At which share of O replaced by N does the lattice parameter c of Ga2O3 (C2/m) come to 5.980 Å, within 0.020 Å? This is determined with CHGNet 0.3.0 in the chgnet package. Calculations are available for 0, 5.56, 8.33 and 16.67 % only.

At 0 %, the first run yields 5.883 Å. The first run was made at the extreme setting and gave a value that is too low, so only settings on one side remain. The next run, at 5.56 %, gives 5.927 Å. From the last two runs, a straight line suggests about 12.3 %. The closest setting available is 8.33 %, which yields 5.946 Å. A linear estimate from the last two runs places the target at about 13.3 %, so the nearest available setting, 16.67 %, is used. It gives 6.036 Å. The search ends without a match. Between the adjacent settings 8.33 % and 16.67 % the target of 5.980 Å is crossed, but both results are outside the tolerance. The nearest is 8.33 % with 5.946 Å, and interpolation suggests about 11.5 %.